The biaxial strain in the (0001) plane at which MoTeS (P3m1) attains a given mean nearest-neighbour distance

Calculations with PBE+D3(BJ) in VASP 6.6.1 serve to find the biaxial strain in the (0001) plane at which the mean nearest-neighbour distance of MoTeS (P3m1) equals 2.5455 Å within 0.0006 Å. No settings other than -1, -0.5, 0, +0.5 and +1 % were accessible to the calculations.

The search starts at 0 %, which gives 2.5387 Å. The result is too low, and because stretching a crystal usually moves its atoms apart, the search moves to +1 %, where the value is 2.5451 Å. The result meets the target of 2.5455 Å within the tolerance, so the search stops here.